Searching over the biaxial strain in the (001) plane for a wanted volume per atom in HfSnO4 (Cmmm)

At which biaxial strain in the (001) plane does the volume per atom of HfSnO4 (Cmmm) reach 12.45 Å³, within 0.02 Å³? Calculations with PBEsol in GPAW 26.7.0 should answer this. Only a fixed set of settings can be run here: -1, -0.5, 0, +0.5 and +1 %.

A first run at 0 % comes out at 12.36 Å³. The value so far is too low. Since stretching a crystal usually gives it more volume, the next setting to try is +0.5 %. It gives 12.45 Å³. That is within the tolerance, so the search stops here.